## Screening of crystals that contain sulfur for a target transverse speed of sound

A transverse speed of sound of 3.347 km/s, within 0.050 km/s, is the target for a search among 13 crystals that contain sulfur. Each candidate is calculated in turn with PET-OMAD-S in UPET 0.3.1. The volume per atom of each candidate is known from earlier calculations and is listed below.

| candidate | structure | volume per atom (Å³) |
|---|---|---|
| Hg5SeS4 | I-4m2 | 25.994 |
| NaScTeS | R3m | 23.504 |
| Cs2PtS2 | Immm | 27.884 |
| BeAg2SiS4 | P1 | 18.621 |
| Hg4PbSe2S3 | I4mm | 22.496 |
| NiS | rock salt | 12.554 |
| SiS2 | Cc | 22.932 |
| Ga2CuPSeS | C222_1 | 19.891 |
| GaIn2S3 | P-3m1 | 20.863 |
| Li2AlBS4 | I-4 | 17.094 |
| Ag3PS4 | I-42m | 20.825 |
| Cd2HgSe2S | Imm2 | 27.163 |
| SiS2 | P3_221 | 20.974 |

Earlier results for crystals that contain sulfur show that those with a larger volume per atom mostly have a lower transverse speed of sound. For crystals that contain sulfur, this is used to guide the choice.

For SiS2 (P3_221), the first candidate, a transverse speed of sound of 2.803 km/s is obtained.

As the last value lies below the target, Li2AlBS4, with a smaller volume per atom of 17.094 Å³, follows. It yields 3.346 km/s.

The result for Li2AlBS4, 3.346 km/s, meets the target.